# Searching films with (100) faces that contain gold for a target surface energy

We look for a crystal with a surface energy of 1.086 J/m², give or take 0.020 J/m², among 12 films with (100) faces that contain gold. Each candidate is calculated in turn with EAM in LAMMPS 22 Jul 2025.

For each candidate, the mean nearest-neighbour distance from earlier calculations is listed here.

```
candidate      crystal structure    film  mean nearest-neighbour distance (Å)
AgAu3(100)                I4/mmm   8.1 Å                                2.789
Au5Pt(100)                  C2/m  14.2 Å                                2.809
TiAu4(100)                  I4/m   6.5 Å                                2.747
Au3Pd2(100)                 C2/m  12.1 Å                                2.739
Au(100)                   I4/mmm  15.2 Å                                2.746
CuAu(100)                   Pmmn   7.0 Å                                2.564
AuPd(100)                 P4/nmm   7.2 Å                                2.695
Ni2Au(100)                  C2/m  19.6 Å                                2.559
TiAu3(100)                I4/mmm   8.5 Å                                2.825
AgAu2Pt3(100)                 C2   4.6 Å                                2.632
AgAu5(100)                  C2/m  21.5 Å                                2.833
AgAu3Pd2(100)               C2/m   9.3 Å                                2.759
```

In films with (100) faces that contain gold, as earlier results show, the surface energy mostly decreases as the mean nearest-neighbour distance becomes larger. This served as our guide in the search. We start with Ni2Au(100), which gives 1.115 J/m². Too high, so we move to a larger mean nearest-neighbour distance. The candidate CuAu(100) has 2.564 Å and gives 1.644 J/m². With CuAu(100) the value went the wrong way, contrary to the rule of thumb. This shows that the mean nearest-neighbour distance alone does not decide the result, and the search goes on. To bring the value down, we take Au3Pd2(100), which has a larger mean nearest-neighbour distance (2.739 Å). This gives 1.325 J/m². The result is above the target. We therefore pick Au5Pt(100), whose mean nearest-neighbour distance is larger at 2.809 Å, and obtain 0.329 J/m². A linear estimate from the last two results gives a mean nearest-neighbour distance of about 2.756 Å. The closest remaining candidate is AgAu3Pd2(100), at 2.759 Å. It gives 1.102 J/m². That matches the target of 1.086 J/m², and the search stops after five runs.